### Searching among films that contain tellurium for a target electron affinity

Which of 15 films that contain tellurium has an electron affinity of 3.450 eV, to within 0.040 eV? To answer this, the electron affinity is calculated with r2SCAN in VASP 6.6.1 for one candidate at a time. Relaxation of the crystal structures was carried out in advance with PBEsol.

The band gap of each candidate is known from earlier calculations and is listed below.

| candidate | crystal structure | film | band gap (eV) |
|---|---|---|---|
| Zn6Te5Se(100) | C2 | 19.1 Å | 2.00 |
| MgHgTeSe(11-20) | R3m | 6.7 Å | 1.72 |
| MgCdTeS(11-20) | – | 8 Å, Te at the surface | 1.78 |
| Ge3TeSeS(010) | Cm | 4.0 Å | 1.18 |
| Zn4TeS3(11-20) | P3m1 | 5.9 Å | 2.56 |
| TlBiTeSe(11-20) | R3m | 8.7 Å | 1.09 |
| CdHgTeS(11-20) | R3m | 8.7 Å | 1.21 |
| HfPtSn2Te8(110) | – | 11 Å, Hf at the surface | 0.39 |
| Zn3Hg3Te2Se4(100) | – | 11 Å, Te at the surface | 0.79 |
| CdHg2Te3(010) | Imm2 | 13.8 Å | 0.90 |
| SnPbTeSe(11-20) | R3m | 8.8 Å | 0.96 |
| MgTe(10-10) | wurtzite | 11.9 Å | 3.10 |
| ZnCd3Te4(010) | Cm | 11.3 Å | 2.10 |
| Pb4Te2SeS(010) | C2/m | 4.4 Å | 1.62 |
| ZrGeTe4(110) | Cmc2_1 | 11.5 Å | 0.66 |

Previous results for films that contain tellurium indicate that the electron affinity is mostly smaller where the band gap is larger. This relation informs the selection.

The search begins with MgTe(10-10), whose electron affinity is calculated to be 3.040 eV. Since the value falls short of the target, the next candidate should have a smaller band gap. The choice falls on ZnCd3Te4(010) (2.10 eV), which gives 3.453 eV. This crystal thus satisfies the criterion, and the search ends here.